Using UPET 0.3.1 with PET-MAD-S 1.6, we calculate the density of 10 crystals that contain zirconium one at a time until one comes within 0.200 g/cm³ of 9.739 g/cm³.

The mean atomic mass is already known for each candidate and is listed below.

| candidate | mean atomic mass (u) |
|---|---|
| Zr8SiCN6 (C2/m) | 53 |
| ZrHfMo2N4 (P2/m) | 65 |
| ZrHf2Ti2N5 (R3m) | 61 |
| ZrSi4C5 (I-4) | 26 |
| Zr2TiMoSi4 (Pm) | 55 |
| ZrSi2PbO8 (Pmmm) | 40 |
| Zr3CN2 (P-3m1) | 52 |
| Ba2ZrPbO6 (P4/mmm) | 67 |
| ZrHf3C2N2 (Pm) | 85 |
| Zr2Hf3N5 (R-3m) | 79 |

The choice is guided by earlier results for crystals that contain zirconium: those whose mean atomic mass is higher mostly have a density that is higher. First up is ZrSi2PbO8, which gives 6.178 g/cm³. Since the result is below the target, the next candidate should have a higher mean atomic mass. We pick ZrHfMo2N4 (65 u), which gives 9.709 g/cm³. So this crystal is the one sought, found in two runs.